Among 10 crystals that contain zinc, the search looks for an effective hole mass of 0.127 mₑ, within 0.010 mₑ. Each candidate receives its own calculation with PBEsol in GPAW 26.7.0. The following table gives the band gap of each candidate from earlier calculations.

| candidate | structure | band gap (eV) |
|---|---|---|
| MgZn5Se6 | R3 | 1.424 |
| ZnIn2Se4 | Ama2 | 0.716 |
| Zn2HgS3 | I-4m2 | 0.896 |
| Zn5HgTe5S | Cm | 0.471 |
| ZnCdHg2S4 | Amm2 | 0.313 |
| MgZnCd2Se4 | Pm | 1.070 |
| Zn2BeCd3S6 | P3m1 | 1.391 |
| Zr3HfZn4O12 | R3 | 3.593 |
| Zn2Cd2SeS3 | Fmm2 | 1.155 |
| Zn6Te5Se | C2 | 1.132 |

The search relies on a trend from earlier results for crystals that contain zinc: where the band gap is larger, the effective hole mass is mostly larger as well. The first candidate is Zn2Cd2SeS3. Its effective hole mass is 0.279 mₑ. The value is too high, so Zn2HgS3, with a smaller band gap of 0.896 eV, comes next and gives 0.250 mₑ. That is too high, so the next candidate has a smaller band gap: ZnIn2Se4, with a band gap of 0.716 eV. It gives 0.247 mₑ. Too high. A candidate with a smaller band gap follows, namely Zn5HgTe5S at 0.471 eV, and yields 0.177 mₑ. The result exceeds the target. The search moves to a smaller band gap and takes ZnCdHg2S4 (0.313 eV), which gives 0.122 mₑ. This crystal meets the target of 0.127 mₑ, so no further candidate follows.